Which of 10 crystals that contain manganese has a density of 4.806 g/cm³, within 0.100 g/cm³? The density is calculated with PBE in VASP 6.6.1, one candidate at a time.

Known mean atomic masses of the candidates:

| candidate | mean atomic mass (u) |
|---|---|
| Mg3Mn (Cu3Au type) | 32 |
| Mn2Te3S (P4mm) | 87 |
| Mn3P2 (Pm-3m) | 45 |
| MnCu5 (P4/mmm) | 62 |
| MnSb (R-3m) | 88 |
| K2MnRu2 (Ibam) | 67 |
| Mn2F (P4/mmm) | 43 |
| MnB6 (P-31m) | 17 |
| Mn3O (Cu3Au type) | 45 |
| MnS (R3m) | 43 |

Among crystals that contain manganese, earlier results show a common trend: the higher the mean atomic mass, the higher the density, in most cases. This trend directs the search.

The first candidate is MnS. Its density comes out as 3.206 g/cm³.

This is too low, so a crystal with a higher mean atomic mass is taken next: MnCu5, with 62 u. It gives 8.367 g/cm³.

The value is too high. Moving to a lower mean atomic mass, we calculate Mn3P2, whose mean atomic mass is 45 u, and obtain 4.754 g/cm³.

Its result lies within the tolerance, so this is the crystal that was looked for.